**Screening crystals of four elements by mean nearest-neighbour distance**

The task is to find, among 14 crystals of four elements, a crystal with a mean nearest-neighbour distance of 2.5553 Å, to within 0.0200 Å. Each candidate is calculated separately with PET-OMat-S in UPET. Each candidate comes with a known mean atomic mass, as listed here.

```
candidate,structure,mean atomic mass (u)
Al3Ga3PN5,P3m1,32.59
Co2NiSiGe,P-6m2,55.45
Zn2GaCuSe4,I-42m,72.49
HfCoNiRu,F-43m,99.30
BaSrTi2O6,Pmm2,41.67
VCrMo4N6,P3m1,47.56
Co2NiIrGe4,P4/mmm,82.41
AlGaSbP,Pm,62.36
Ga2In2AsP3,Fmm2,67.12
Na2MoBr3Cl3,R3m,54.22
In4SbPN2,Cm,80.00
Al2Co2CuRh,P-4m2,56.38
CrCdTeS,P3m1,81.02
LiLa2RuO6,P2_1/c,48.18
```

For crystals of four elements, earlier results suggest a pattern. Where the mean atomic mass is higher, the mean nearest-neighbour distance is mostly larger as well. We let this guide the search.

We begin with Al3Ga3PN5. Its mean nearest-neighbour distance comes out as 1.9746 Å. We are below the target, so the next crystal should have a higher mean atomic mass. In4SbPN2 fits, with 80.00 u, and gives 2.3260 Å. That is too low, so next we pick a crystal with a higher mean atomic mass: HfCoNiRu, at 99.30 u. It gives 2.6397 Å. That is too high, so next we pick a crystal with a lower mean atomic mass: Co2NiIrGe4, at 82.41 u. It gives 2.5656 Å. The result lies within the tolerance, so we have found the crystal we wanted after four runs.